Strain along [0001] under uniaxial stress needed for a chosen mean nearest-neighbour distance in AuPt (WC type)

At what strain along [0001] under uniaxial stress does the mean nearest-neighbour distance of AuPt (WC type) reach 2.7770 Å, within 0.0008 Å? Calculations with MS2 in VASP were used to find out. Bear in mind that we can only look at -1, -0.5, 0, +0.5 and +1 %, since those are the settings for which runs can be done here.

A first calculation at 0 % yields 2.7730 Å. That is too low, and one run alone does not show which way to move, so a second run was made at +0.5 %. It gives 2.7690 Å. A straight-line estimate through the last two runs lands at about −0.50 %. Since −0.5 % is the nearest available setting, that was run next, giving 2.7771 Å. The search is finished: the result lies within the tolerance, reached in three runs.